Here is our question. At which strain along [100] under uniaxial stress does the mean nearest-neighbour distance of ZrHfO4 (Cmmm) reach 2.0941 Å, within 0.0002 Å? We answer it with WC calculations in SIESTA 5.4.2. Keep in mind that only a few settings are available. They are 0, +1, +2 and +3 %.

At 0 %, the first calculation yields 2.0842 Å.

The current value is too low. Here the physics helps, since stretching a crystal usually moves its atoms apart. The next setting is therefore +1 %. It gives 2.0908 Å.

The direction was correct, but the step was too small. So we try +2 %. The result is 2.0942 Å.

That is what we wanted. The target of 2.0941 Å is reached within the tolerance, and the search ends after three runs.